# Which biaxial strain in the (001) plane gives ZnTe (zinc blende) the wanted density

We look for the biaxial strain in the (001) plane that brings the density of ZnTe (zinc blende) to 5.320 g/cm³ (tolerance 0.005 g/cm³), calculating with PET-OMat-S in UPET. The calculations can be run at 0, +0.8, +1.6 and +2.4 % and at no other settings.

We start at 0 % and obtain 5.423 g/cm³. The current result is too high, and stretching a crystal usually lowers its density. The search therefore moves to +1.6 % and obtains 5.355 g/cm³.

From a linear estimate the target lies at about +2.42 %. Running at the nearest setting, +2.4 %, yields 5.320 g/cm³. The result lies within the tolerance, and the search ends after three runs.